## Matching a required ionisation energy within a set of films with (100) faces

The question is which of 8 films with (100) faces has an ionisation energy of 4.438 eV, within 0.070 eV. The ionisation energy is calculated for one candidate at a time with rev-vdW-DF2 in CP2K. Prior to these calculations, the geometries were relaxed using another method, PBE. For each candidate, band gap is already known from earlier calculations and is listed here:

```
candidate          crystal structure             film  band gap (eV)
Al2In3Sb3As2(100)               Imm2            8.9 Å           0.74
Sr2ZrSnO6(100)                P4/mbm            8.7 Å           2.02
BaClF(100)                    P4/nmm           11.1 Å           4.72
Al2O3(100)                      C2/m           17.4 Å           4.30
Si2Ge2SnC(100)                  Imm2            3.8 Å           0.85
Si2Ge3Sn(100)                 Pmn2_1  6.2 Å, H-capped           1.44
Al2InP3(100)                  Cmc2_1            6.0 Å           1.34
YSc4N5(100)                     C2/m           18.8 Å           0.28
```

The choice was guided by a trend seen in earlier results for films with (100) faces: a larger band gap mostly comes with a higher ionisation energy.

Starting with Sr2ZrSnO6(100), a value of 6.164 eV is found. The value is too high. A candidate with a smaller band gap, YSc4N5(100) at 0.28 eV, was calculated next and yields 4.105 eV. A straight line through the last two results puts the target at a band gap of about 0.56 eV. Of the remaining candidates, Al2In3Sb3As2(100) comes nearest (0.74 eV), and it gives 4.748 eV. The search is concluded without a match. Based on the results so far and the selection rule used, the sought crystal should have a band gap between 0.28 eV and 0.74 eV, but none of the untried candidates falls in that range. The closest result, 4.748 eV, was obtained for Al2In3Sb3As2(100).